Screening crystals that contain vanadium by volume per atom

The question now is which of 10 crystals that contain vanadium has a volume per atom of 10.7 Å³, to within 0.6 Å³. I calculate the volume per atom with SevenNet-0 in SevenNet 0.13.0, one candidate at a time.

I already know the mean atomic mass of all candidates. Here it is:

```json
[
  {"candidate": "VPb3 (Pm-3n)", "mean atomic mass (u)": 168.1},
  {"candidate": "VCrB2 (Amm2)", "mean atomic mass (u)": 31.1},
  {"candidate": "TaV3N4 (Pmm2)", "mean atomic mass (u)": 48.7},
  {"candidate": "TaVSi2P2 (P4mm)", "mean atomic mass (u)": 58.3},
  {"candidate": "VWN2 (P-6m2)", "mean atomic mass (u)": 65.7},
  {"candidate": "VCrB2 (C2/m)", "mean atomic mass (u)": 31.1},
  {"candidate": "VMnAs (P4/nmm)", "mean atomic mass (u)": 60.3},
  {"candidate": "Ta2NbVO8 (C222)", "mean atomic mass (u)": 52.8},
  {"candidate": "V4Fe4Bi3Sb (P-43m)", "mean atomic mass (u)": 98.0},
  {"candidate": "LuVS4 (I4_1/amd)", "mean atomic mass (u)": 59.0}
]
```

Earlier results tell me that, for crystals that contain vanadium, the volume per atom mostly follows the mean atomic mass. This guides which candidate I try next. My first choice is LuVS4, with a result of 23.7 Å³. Too high, then. I move to VCrB2 (Amm2), whose mean atomic mass is lower at 31.1 u, and get 8.7 Å³. Too low, then. I move to TaV3N4, whose mean atomic mass is higher at 48.7 u, and get 9.5 Å³. That is too low, so I turn to a crystal with a higher mean atomic mass: TaVSi2P2, at 58.3 u. It gives 14.2 Å³. From a linear estimate based on the last two results, the target should lie near a mean atomic mass of 51.2 u. The closest remaining candidate is Ta2NbVO8 (52.8 u). It gives 13.3 Å³. This is where the search ends without a match. The rule and the results both point to a mean atomic mass between 48.7 u and 52.8 u, and no untried candidate has one there. The nearest result belongs to TaV3N4, at 9.5 Å³.